We look for an effective electron mass of 0.258 mₑ, within 0.020 mₑ, among 13 crystals of space group C2. Each candidate gets its own PBEsol calculation in Quantum ESPRESSO. Below are the candidates with their minimum direct gap, taken from earlier calculations.

```json
[
  {"candidate": "SiGe3O8", "minimum direct gap (eV)": 3.78},
  {"candidate": "MgZn2CdSi2O8", "minimum direct gap (eV)": 2.65},
  {"candidate": "Si3SnO8", "minimum direct gap (eV)": 3.54},
  {"candidate": "Si2CO6", "minimum direct gap (eV)": 6.32},
  {"candidate": "ZnAlInTe2S2", "minimum direct gap (eV)": 0.95},
  {"candidate": "Li6HS2Br", "minimum direct gap (eV)": 3.73},
  {"candidate": "ZrSi3O8", "minimum direct gap (eV)": 5.28},
  {"candidate": "Sc6GaInN8", "minimum direct gap (eV)": 0.91},
  {"candidate": "B5Sb2AsN2", "minimum direct gap (eV)": 0.79},
  {"candidate": "LiAl4Cu3O8", "minimum direct gap (eV)": 1.43},
  {"candidate": "Ga3AsP2O12", "minimum direct gap (eV)": 3.88},
  {"candidate": "ZrTi2O6", "minimum direct gap (eV)": 3.88},
  {"candidate": "SiSnS4", "minimum direct gap (eV)": 1.60}
]
```

We rely on a trend seen in crystals of space group C2. There, the effective electron mass is mostly larger when the minimum direct gap is larger. The trend applies only to crystals of space group C2. The search begins with Li6HS2Br. The result is 0.502 mₑ. Too high. Next comes SiSnS4, whose minimum direct gap is smaller at 1.60 eV. Its result is 0.632 mₑ. With SiSnS4, the value went the wrong way. The minimum direct gap alone does not decide the outcome. We go on. Since the result is too high, the next choice is B5Sb2AsN2, with a smaller minimum direct gap of 0.79 eV. The calculation gives 0.270 mₑ. The result matches the target within the tolerance. The search ends with this crystal after three runs.